Finding the strain along [0001] under uniaxial stress that gives Mg3Zn2CdSe3S3 (P31m) a chosen minimum direct gap

For Mg3Zn2CdSe3S3 (P31m), the question is which strain along [0001] under uniaxial stress brings the minimum direct gap to 2.00 eV within 0.01 eV. Calculations with PBEsol+U in VASP 6.6.1 were used to find out. All structures had first been relaxed with PBEsol, and these relaxed structures were then used for the calculations. The calculations were limited to the settings -2.4, -1.2, 0, +1.2 and +2.4 %. Any answer therefore refers to one of these values rather than to a point in between.

A first run was made at 0 %, and the result is 1.92 eV.

The result is too low, and a second point is needed to know which way to go. At -2.4 % the value is 2.00 eV.

As this falls within the tolerance, no further runs were needed.